The aim is to find the biaxial strain in the (001) plane at which TaCrN2 (P4/mmm) has a maximum atomic spin moment of 2.59 μB, within 0.02 μB. The maximum atomic spin moment is calculated with PBEsol in VASP. Only the settings 0, +1.5, +3 and +4.5 % are accessible to the calculations.

At 0 %, the first calculation yields 2.36 μB.

The first run used the outermost setting and gave a value that is too low. Only settings on one side remain, so the next run uses +1.5 %. It gives 2.45 μB.

Fitting a straight line to the last two results puts the target near +3.8 %. The run is made at +4.5 %, the nearest available setting, and gives 2.69 μB.

A straight line through the last two runs reaches the target at about +3.2 %. The nearest available setting is +3 %, which gives 2.58 μB.

The value is within the tolerance. The search ends.